Finding a given maximum zone-centre phonon frequency without LO shift among crystals that contain zinc

I looked for a crystal among 13 crystals that contain zinc with a maximum zone-centre phonon frequency without LO shift of 149.14 cm⁻¹ within 6.00 cm⁻¹, calculating one candidate at a time with PET-MAD-S 1.6 in UPET 0.3.1.

The table gives the known mean atomic mass of each candidate.

```json
[
  {"candidate": "MgZnHF3 (Cmcm)", "mean atomic mass (u)": 24.61},
  {"candidate": "ZnCdHgTe3 (Imm2)", "mean atomic mass (u)": 126.86},
  {"candidate": "SrTiZn6Ge3 (P-6)", "mean atomic mass (u)": 67.79},
  {"candidate": "Zn2SnPCl3 (P4/mmm)", "mean atomic mass (u)": 55.26},
  {"candidate": "Zn4CdSe2S3 (R3m)", "mean atomic mass (u)": 62.81},
  {"candidate": "ZnCdTeSe (R3m)", "mean atomic mass (u)": 96.09},
  {"candidate": "Zn3CdHgSe5 (Imm2)", "mean atomic mass (u)": 90.40},
  {"candidate": "Zn3Sn2Te5 (C2/m)", "mean atomic mass (u)": 107.16},
  {"candidate": "TiVZn6 (P4/mmm)", "mean atomic mass (u)": 61.39},
  {"candidate": "MgZnSe2 (P6_3mc)", "mean atomic mass (u)": 61.91},
  {"candidate": "ZnGeSeS (Pmm2)", "mean atomic mass (u)": 62.26},
  {"candidate": "ZnGeSn2P4 (I-4)", "mean atomic mass (u)": 62.42},
  {"candidate": "TiZn2AuPd4 (R-3m)", "mean atomic mass (u)": 100.16}
]
```

Earlier results for crystals that contain zinc show that those with a higher mean atomic mass mostly have a lower maximum zone-centre phonon frequency without LO shift. I used this to choose the candidates. The first candidate is Zn4CdSe2S3, with a maximum zone-centre phonon frequency without LO shift of 333.19 cm⁻¹. Above the target. SrTiZn6Ge3 has a higher mean atomic mass, 67.79 u, and gives 230.61 cm⁻¹. That is too high, so the next candidate has a higher mean atomic mass: Zn3CdHgSe5, at 90.40 u. It gives 226.11 cm⁻¹. The value is too high, so a higher mean atomic mass is needed. ZnCdTeSe, at 96.09 u, gives 202.61 cm⁻¹. Too high. I moved to a higher mean atomic mass with TiZn2AuPd4 (100.16 u), which gives 221.01 cm⁻¹. Contrary to expectation from mean atomic mass, the result for TiZn2AuPd4 lies further from the target. The search continues with another candidate. Since the value is too high, the next choice is Zn3Sn2Te5, whose mean atomic mass is higher at 107.16 u. The result is 150.92 cm⁻¹. This is the crystal I was looking for, so the search ends here.